### A screen of crystals of space group P-4m2 by minimum direct gap

This page records a search among 13 crystals of space group P-4m2 for a minimum direct gap of 2.23 eV (tolerance 0.10 eV). Each candidate was calculated individually with WC as implemented in FLEUR. Before these calculations, all structures were relaxed with LDA.

The following table gives the previously known mean atomic mass for every candidate.

| candidate | mean atomic mass (u) |
|---|---|
| CdHgS2 | 94.3 |
| GaAlAs2 | 61.6 |
| LuTaO4 | 70.0 |
| GaAlP2 | 39.7 |
| CdPbS2 | 95.9 |
| LuNbO4 | 55.3 |
| GaAlSb2 | 85.1 |
| CdZnS2 | 60.5 |
| ScTaO4 | 48.3 |
| YNbO4 | 41.0 |
| ZrHfO4 | 55.6 |
| YTaO4 | 55.6 |
| GaAlN2 | 31.2 |

In earlier results for crystals of space group P-4m2, crystals with a higher mean atomic mass have mostly shown a smaller minimum direct gap. This observation is used to choose among the candidates.

The search begins with GaAlAs2, which gives 1.09 eV. As the result falls short of the target, the search moves to a lower mean atomic mass. The next candidate, YNbO4 (41.0 u), yields 2.21 eV. With 2.21 eV, YNbO4 reaches the target of 2.23 eV after two runs.